The aim is to find, among 13 crystals that contain aluminium, a crystal with a band gap of 2.1 eV, accepted within 0.1 eV. Each candidate is calculated separately with MS2, using GPAW. The crystal structures used here were relaxed beforehand with r2SCAN.

The search is guided by the mean atomic mass, which is known for each candidate and listed here.

```
candidate	mean atomic mass (u)
AlGa2In3N6 (Amm2)	49.6
Al4CuIr (Pmmn)	60.6
TaAlCo6 (P-6m2)	70.2
Al5Sb2P3 (Cm)	47.1
SrAl2PbO6 (I-42m)	44.5
AlGa2BN4 (Pm)	29.2
TiAl6W (C2/m)	49.2
Al4AsP3 (Amm2)	34.5
Zr4Al3C6 (P6_3/mmc)	39.8
Al3InP4 (P-43m)	40.0
CaHfAl2O6 (P4/mmm)	36.9
Al2Ir (antifluorite)	82.1
Al2Ru (Fddd)	51.7
```

The choice of candidates is guided by earlier results for crystals that contain aluminium: there, a higher mean atomic mass mostly comes with a smaller band gap. The first crystal to be calculated is CaHfAl2O6, and the result is 2.4 eV. Because the value is too high, the search turns to Al3InP4, which has a higher mean atomic mass (40.0 u). The calculation gives 2.1 eV. This value matches 2.1 eV within the tolerance, so this crystal is the one that was looked for.